The question is at which strain along [100] under uniaxial stress the uniaxial stress of Ba3ZrTi2O9 (Cmmm) reaches 4.1 GPa, within 0.8 GPa. Calculations with MACE-MPA-0+D3(BJ) in MACE 0.3.16 answer it. Runs are available only at -3, -1.5, +1.5 and +3 %.

The search starts at -3 %. The result is -8.4 GPa. The last result was too low. The next setting was chosen on the side indicated by a known effect. That effect is that more stretching needs more tensile stress. With -1.5 %, the value is -4.0 GPa. A straight line through the last two results meets the target near +1.3 %. The run at +1.5 % gives 3.7 GPa. This value lies close enough to the target of 4.1 GPa. The search is complete.